This entry seeks the pressure at which TiVMoN3 (Imm2) has a lattice parameter a of 2.8945 Å. A deviation of 0.0010 Å is accepted. The runs use LDA in SIESTA 5.4.2. Only the settings 0, 3, 6 and 9 GPa are available for runs.

Run one is at 6 GPa. It gives 2.9019 Å.

The value so far is too high. It is known that pressure usually shortens the lattice parameters. The next setting is chosen on the side this points to. That setting is 9 GPa. It gives 2.8947 Å.

The tolerance is met. The search is complete after two runs.